Crystals that contain oxygen: looking for a suitable minimum direct gap

Here is the search for a minimum direct gap of 1.51 eV, within 0.20 eV, among 16 crystals that contain oxygen. The minimum direct gap was calculated for one candidate at a time, with SCAN in VASP 6.6.1. Bear in mind that the structures were relaxed with a different method, LDA, before these runs.

The mean atomic mass of every candidate is already known and is listed below.

```
candidate           mean atomic mass (u)
HfPbSO2 (P4/mmm)                      90
Y4ZrHfSi2O14 (Cm)                     41
TaAlPb2O6 (P4/mmm)                    72
VSbO5 (Amm2)                          36
Hf3TiO8 (Pmm2)                        59
W2Pb3O9 (R-3c)                        81
TiSi2O6 (C222)                        22
AlGaO3 (C2/m)                         29
HfTi2Pb3O9 (Cmmm)                     69
LiYS2O8 (Amm2)                        24
LiAlO2 (R-3m)                         16
Ta2O5 (Cmmm)                          63
Mg2TiSn3O10 (Cm)                      38
YCuS2O8 (Amm2)                        29
Sr2NbAlO6 (P4/mmm)                    39
Zn5CdO6 (Cm)                          45
```

Among crystals that contain oxygen, a higher mean atomic mass usually goes with a smaller minimum direct gap, at least in earlier results. That steered which candidates I picked. LiAlO2 was calculated first and gave a minimum direct gap of 7.85 eV. Too high, so I moved to a crystal with a higher mean atomic mass, namely HfPbSO2 (90 u), which gave 1.60 eV. So this is the crystal in question, and the search ended after two runs.